The task is to find the strain along [001] under uniaxial stress at which ZrO2 (P4_2/nmc) has a band gap of 3.92 eV, to within 0.02 eV. The calculations use PBE in Elk. These calculations start from structures relaxed with PBEsol. The choice of settings is limited to -2.4, -1.2, 0, +1.2 and +2.4 %.

Starting at 0 % gives 4.05 eV.

Since the value is too high and the direction is unknown, we try +1.2 %. This gives 4.10 eV.

The linear estimate from the last two runs is about -3.1 %. We use the closest setting, -2.4 %, and get 3.78 eV.

From the last two runs, a linear estimate gives roughly -0.8 %. The nearest setting is -1.2 %, with a result of 3.93 eV.

The value is close enough to the target, so the search ends after four runs.